Finding the biaxial strain in the (0001) plane that gives Sc2GaInO6 (P-3m1) a chosen mean nearest-neighbour distance

In this part I wanted to find out at which biaxial strain in the (0001) plane the mean nearest-neighbour distance of Sc2GaInO6 (P-3m1) reaches 2.069 Å, within 0.001 Å. To answer this I ran calculations with PBEsol in VASP. Only -1.6, -0.8, 0, +0.8 and +1.6 % could be used as settings in my runs.

My first run, at 0 %, gave 2.062 Å.

The value so far was too low. Since stretching a crystal usually moves its atoms apart, I moved to +0.8 %, which gave 2.069 Å.

Since this lies within the tolerance, I took it as the final result and stopped.